### AlAgTe2 (I-42d): adjusting biaxial strain in the (100) plane to reach a prescribed mean nearest-neighbour distance

This search seeks the biaxial strain in the (100) plane for which AlAgTe2 (I-42d) has a mean nearest-neighbour distance of 2.649 Å, with a tolerance of 0.002 Å. Each run is a PBEsol calculation performed in GPAW. Within this study, a crystal can be evaluated at -3, -1.5, 0, +1.5 and +3 % only.

Starting at 0 %, one obtains 2.659 Å. The result up to this point is too high. Given that stretching a crystal usually moves its atoms apart, the setting −3 % is examined next. It gives 2.641 Å. A linear estimate from the two latest runs gives approximately −1.7 %. The nearest available setting is −1.5 %, where the result is 2.650 Å. With this result inside the tolerance, the search is complete after three runs.